The search covers 8 crystals of four elements. Target: a maximum zone-centre phonon frequency without LO shift of 780 cm⁻¹, within 30 cm⁻¹. Each candidate is calculated in turn, with PBE in the unnamed plane-wave code.

Earlier calculations give the volume per atom of each candidate:

| candidate | volume per atom (Å³) |
|---|---|
| YSc2Ga3N6 (Cm) | 11.681 |
| Li2GaInO4 (P-6m2) | 12.534 |
| Si2SnCO8 (Cmmm) | 9.314 |
| YSc2Al2N5 (R3m) | 10.911 |
| Zn4Te2SeS (Cm) | 25.443 |
| MgPb2TeSe2 (Immm) | 28.719 |
| CaZnPI (R3m) | 29.110 |
| Ba3ZrSn2O9 (P-3m1) | 14.723 |

The choice is guided by earlier results for crystals of four elements. There, a larger volume per atom usually means a lower maximum zone-centre phonon frequency without LO shift.

Candidate one is YSc2Ga3N6. Result: 640 cm⁻¹. This undershoots. The search turns to Si2SnCO8, whose volume per atom is smaller at 9.314 Å³. The result is 926 cm⁻¹. A straight line through the last two results points to a volume per atom of roughly 10.522 Å³. Among those left, YSc2Al2N5 is nearest with 10.911 Å³. Its result is 690 cm⁻¹. The search is complete, with three runs made in total. It did not find the wanted crystal. Its volume per atom should be between 9.314 Å³ and 10.911 Å³, judging by the results and the search rule. The untried candidates all lie outside that range. YSc2Al2N5's result of 690 cm⁻¹ was the closest.